## Dependence of the minimum direct gap of SnSe2 (CdI2 type) on biaxial strain in the (0001) plane

The biaxial strain in the (0001) plane required for the minimum direct gap of SnSe2 (CdI2 type) to reach 0.930 eV, within a tolerance of 0.020 eV, is located by a series of PBE+D3(BJ) runs in VASP 6.6.1. Calculations were restricted to -1.5, -1, -0.5 and 0 %.

The first run, at 0 %, gives 0.804 eV. The value from the first run at an extreme setting was found to be too low, which left settings on one side only. -1 % was taken next and gave 1.052 eV. A straight line through the last two runs reaches the target at about -0.51 %. The nearest available setting, -0.5 %, gives 0.928 eV. With this value, the target of 0.930 eV is reached within the tolerance after three runs, and the search was stopped.